In this exercise we ask at which biaxial strain in the (0001) plane the density of MgZnO2 (P3m1) reaches 4.35 g/cm³, within 0.01 g/cm³. We answer it with PET-MAD-S 1.6 calculations in UPET. The available settings are limited to -1.5, 0, +1.5 and +3 %.

We start at 0 %. The result is 4.27 g/cm³. The current value is too low, and stretching a crystal usually lowers its density. Both together point to -1.5 % as the next setting. Running it gives 4.35 g/cm³. That is within the tolerance of the target, so no further runs are needed.